The task is to find which of 8 crystals with the antifluorite structure has a longitudinal speed of sound of 4.237 km/s, give or take 0.200 km/s. Each candidate is calculated in turn with LDA, using SIESTA 5.4.2.

The mean atomic mass needs no new calculation, since it is known for every candidate. Here it is.

```
candidate  mean atomic mass (u)
In2Au                     142.2
In2Pd                     112.0
Li2O                       10.0
In2Cd                     114.0
Co2P                       49.6
Ga2Au                     112.1
Al2Au                      83.6
Al2Ir                      82.1
```

In earlier results for crystals with the antifluorite structure, the mean atomic mass and the longitudinal speed of sound have mostly moved in opposite directions, so that a higher mean atomic mass meant a lower longitudinal speed of sound. The search follows this trend. We start with In2Cd. Its longitudinal speed of sound is 2.762 km/s. This is too low, so the next candidate should have a lower mean atomic mass: Al2Ir, with 82.1 u. It gives 5.023 km/s. A linear estimate from the two latest results suggests a mean atomic mass of roughly 93.2 u. Among those not yet tried, Al2Au is nearest, with 83.6 u. Its result is 4.841 km/s. Too high, so we move to a higher mean atomic mass. The choice is In2Pd, whose mean atomic mass is 112.0 u, and its result is 3.887 km/s. No crystal turns up at the end of this search. What the calculations have shown, combined with the rule used to pick candidates, is that the right mean atomic mass should fall between 83.6 u and 112.0 u. None of the candidates still untested has a value in that interval. Among the four runs carried out, In2Pd came nearest, at 3.887 km/s.